At which biaxial strain in the (0001) plane does the band gap of MgS (wurtzite) reach 3.11 eV, within 0.02 eV? We answer this with a series of PBEsol calculations in GPAW. Only the settings -1.6, -0.8, 0, +0.8 and +1.6 % were available for the calculations, and any answer must be drawn from them.

We begin at 0 %, which yields 3.20 eV. This is too high, and a single run does not show which way to go, so a second run is made at -0.8 %. It gives 3.30 eV. Drawing a straight line through the last two results places the target near +0.72 %. The run at +0.8 %, the nearest possible setting, gives 3.11 eV. That is close enough to the target of 3.11 eV, and the search is complete after three runs.